At which biaxial strain in its plane does the ionisation energy of BiSbTe3 (single layer) reach 5.32 eV, within 0.01 eV? We answer this with rSCAN calculations in VASP 6.6.1. The atomic positions and cell shapes were relaxed with PBEsol first. The available runs cover 0, +0.75, +1.5 and +3 %, and no other settings.

Starting at +0.75 %, we obtain 5.39 eV.
That is too high. One run does not show which way to go, so the second run is at +3 %. It gives 5.48 eV.
The direction was wrong. A run on the other side, at 0 %, gives 5.31 eV.
That meets the target of 5.32 eV within the tolerance, and the search ends.